The aim of this experiment is to find the thickness of a film with (11-20) faces at which HfWN2 (P-6m2) has a surface energy of 2.48 J/m², with a tolerance of 0.01 J/m². The runs use PBE in the unnamed plane-wave code. Within this protocol, a run can be made at each of 4.4, 5.9, 7.4 and 8.8 Å, and at no setting outside this list.

The first run, at 5.9 Å, gives 2.36 J/m². The value lies below the target, and a single point does not tell the direction, so we try 7.4 Å next and obtain 2.34 J/m². The value moved away from the target. We therefore go to the other side, to 4.4 Å, and obtain 2.48 J/m². The deviation from the target is now within the tolerance. The search therefore ends after three runs.

The following table gathers the runs described so far, listed in the sequence in which they were performed.

```
thickness (Å),surface energy (J/m²)
5.9,2.36
7.4,2.34
4.4,2.48
```